### Selecting a crystal from crystals that contain tellurium by its minimum direct gap

We search 14 crystals that contain tellurium for a crystal with a minimum direct gap of 1.685 eV, accepting deviations up to 0.080 eV. Each candidate is calculated separately with HSE06@PBE in GPAW 26.7.0. As a preliminary step, the crystal structures had been relaxed with PBEsol, and these structures were then used unchanged. The table below gives the known mean atomic mass of all candidates.

```
candidate       structure  mean atomic mass (u)
Mg3TeC              Pm-3m                  42.5
AlInHgTe4             I-4                 121.8
NaLiTe               Pnma                  52.5
Sr6TeCN2           P4/mmm                  69.3
Pb2Bi2Te5              Cm                 163.4
MgZn2Te2Se          I-4m2                  81.5
Sr4Te3Se            Pm-3m                 101.5
Zn4Te3Se               Pm                  90.4
Na2Te        antifluorite                  57.9
BaHgTe2              R-3m                 148.3
Mg2Cd2Te3Se            C2                  91.9
In2Te3               P6_1                 122.5
MgZnCdTe3          P6_3mc                  97.5
Cd3HgTe4               Pm                 131.0
```

The choice of candidate follows a trend seen in earlier results for crystals that contain tellurium: where the mean atomic mass is higher, the minimum direct gap is mostly smaller. The calculation for Sr4Te3Se, the first candidate, yields 2.530 eV. To bring the value down toward the target, a crystal with a higher mean atomic mass is chosen next: Cd3HgTe4, at 131.0 u, which gives 1.069 eV. The straight line through the last two results hits the target near 118.6 u in mean atomic mass. Of the crystals left, AlInHgTe4 is nearest, with 121.8 u. It comes out at 1.667 eV. That agrees with the target of 1.685 eV closely enough, so this is the crystal in question, and the search stops.